### Determination of the biaxial strain in its plane that yields a prescribed electron affinity in As2Se3 (single layer)

At which biaxial strain in its plane does the electron affinity of As2Se3 (single layer) come to 4.76 eV, within 0.02 eV? This is determined below with r2SCAN in VASP 6.6.1. The settings considered here are restricted to -1.2, 0, +1.2 and +2.4 %.

An initial run is made at 0 % and results in 4.42 eV.
The value is too low. To determine which way the setting should be changed, a further run is performed at +1.2 %, which gives 4.60 eV.
A linear estimate from the last two runs places the target near +2.3 %. The closest setting available is +2.4 %, and it yields 4.77 eV.
The result is therefore sufficiently close to the target of 4.76 eV, and no further runs were needed.